The aim here is to find at which pressure the minimum direct gap of ZnGeO3 (R-3) comes to 2.674 eV, within 0.009 eV. I answer this with PBEsol calculations in Quantum ESPRESSO. Calculations can be carried out only at the following settings: 0, 1.5, 3 and 4.5 GPa.

The initial calculation at 0 GPa resulted in 2.558 eV. My first run, at an end of the range of settings, fell short of the target. With every remaining setting on one side of it, I continued with 3 GPa and obtained 2.679 eV. With this value inside the tolerance, I stopped the search after two runs in total. Between the computed settings, 2.674 eV would be reached exactly at approximately 2.88 GPa.